**Adjusting biaxial strain in the (001) plane to reach a target in-plane stress for NiPdTe4 (P2/m)**

Using vdW-DF-C09 in SIESTA 5.4.2, I search for the biaxial strain in the (001) plane that gives NiPdTe4 (P2/m) an in-plane stress of −1.739 GPa, with a tolerance of 0.300 GPa. Calculations can be run at -3, -1.5, +1.5 and +3 %, but not at values in between or beyond these.

Starting at +3 %, I get 2.852 GPa. So far the result has been too high. More stretching needs more tensile stress, which is why I chose +1.5 % for the next run. The result was 1.575 GPa.

A straight line through the last two runs reaches the target at about −2.4 %. The nearest available setting is −3 %, which gives −3.352 GPa. From the last two runs, a linear estimate gives roughly −1.5 %. I use −1.5 %, as close as the settings allow, and get −1.623 GPa. This result is close enough to the target of −1.739 GPa, and I end the search after four runs.